A search over biaxial strain in the (001) plane for a chosen strain normal to the plane of ZnO (rock salt)

This search concerned the biaxial strain in the (001) plane needed for ZnO (rock salt) to reach a strain normal to the plane of 0.597 %, within 0.100 %. The strain normal to the plane was calculated with PBEsol, using VASP 6.6.1. The calculations were restricted to the settings -1, -0.5, +0.5 and +1 %, and no other values were accessible.

At +0.5 %, the first run gave -0.581 %.

The value so far was too low. Since a crystal that is stretched in a plane usually gets thinner across it, the next run used -1 %, which gave 1.224 %.

Drawing a straight line through the last two results placed the target near -0.48 %. The closest setting available was -0.5 %, and it gave 0.604 %.

Since this fell within the tolerance, the search stopped after three runs.